Finding the biaxial strain in the (001) plane at which Sr2HfTiO6 (Amm2) reaches a target volume per atom

The aim of this numerical experiment is to find the biaxial strain in the (001) plane at which the volume per atom of Sr2HfTiO6 (Amm2) reaches 13.0 Å³, within 0.1 Å³, using PBE calculations in VASP. Runs are available at -2, -1, 0, +1 and +2 % and at no other setting.

At 0 %, the starting point of the search, the result is 13.4 Å³.

As the current result is too high and stretching a crystal usually gives it more volume, the search continues on the side this indicates, with -2 %. That run gives 13.1 Å³. The target of 13.0 Å³ is thus met within the tolerance, which concludes the search.